SrF2 (fluorite): density as controlled by pressure

Target: a density of 4.53 g/cm³ ± 0.03 g/cm³ for SrF2 (fluorite). The setting varied is pressure, and each run is a PET-OMAD-S calculation in UPET. The available settings are limited to 0, 3, 6 and 12 GPa.

Starting at 12 GPa, the value obtained is 4.95 g/cm³. The value so far is too high. Since pressure raises the density, the next run used 3 GPa, which gave 4.54 g/cm³. This is within the tolerance of the target, so the search ends here.